The density of YNbBe2Si2 (P-3m1) as a function of biaxial strain in the (0001) plane

The aim here is to find the biaxial strain in the (0001) plane that gives YNbBe2Si2 (P-3m1) a density of 4.69 g/cm³, within 0.01 g/cm³. I ran the calculations with MACE-MPA-0 in MACE. The settings are limited to -2, -1, 0, +1 and +2 %, so any run has to use one of them.

My first run was at 0 %. It gave 4.75 g/cm³. At this point the result was too high. It is known that stretching a crystal usually lowers its density, and that told me which side to search on. The next setting was +2 %, with a result of 4.63 g/cm³. A straight line through the last two runs reaches the target at about +1.0 %. The nearest setting available is +1 %, and it gave 4.69 g/cm³. Since this lies within the tolerance, no further runs were needed. The search took three runs in total.